We seek, among 10 crystals that contain tellurium, a crystal whose mean nearest-neighbour distance equals 2.58 Å to within 0.02 Å. Each candidate is computed in turn with PET-MAD-S 1.6+D3(BJ) in UPET 0.3.1.

Each candidate's mean atomic mass, available beforehand, is tabulated below.

| candidate | mean atomic mass (u) |
|---|---|
| Zn2Cd4Te3S3 (C2) | 88.3 |
| GaInTeSe (P3m1) | 97.8 |
| MgCdHgTe3 (C222) | 120.0 |
| Ga4TeSeS2 (P3m1) | 68.7 |
| Bi3SbTe3S3 (Pm) | 122.8 |
| Sb2Te2Se (C2/m) | 115.5 |
| Cu2HgSnTe4 (Fmm2) | 119.6 |
| Sb4Te3S3 (C2/m) | 96.6 |
| Ti3Cu2P6TeO24 (R3) | 26.9 |
| Cd4TeS3 (P-43m) | 84.2 |

The choice of candidates relies on a trend from earlier results for crystals that contain tellurium: a higher mean atomic mass mostly goes with a larger mean nearest-neighbour distance.

First in line is Sb4Te3S3, with a mean nearest-neighbour distance of 2.77 Å. A lower mean atomic mass is needed, and Cd4TeS3 (84.2 u) is calculated next, returning 2.58 Å. The result matches the target of 2.58 Å, so this crystal is the one sought.